### Finding the shear strain between [11-20] and [1-100] that gives Y2CN2O2 (P-3m1) a chosen band gap

The question: at which shear strain between [11-20] and [1-100] does the band gap of Y2CN2O2 (P-3m1) reach 5.43 eV, within 0.01 eV? Calculations with mBJ in VASP answer it. These calculations use structures that were relaxed with r2SCAN. Only the settings 0, +2.25, +4.5 and +6.75 % are open to us.

The starting point is 0 %. There the value is 5.52 eV.

The search starts at the edge of the range of settings. That first value is already too high. So every remaining candidate lies on one side. Next comes +2.25 %. The result is 5.50 eV.

The direction was correct. The step was too short. At +4.5 %, further along, the value is 5.47 eV.

Fitting a straight line to the last two runs gives about +7.5 %. So the next run is at +6.75 %. It gives 5.43 eV.

This falls within the tolerance. No further runs are needed.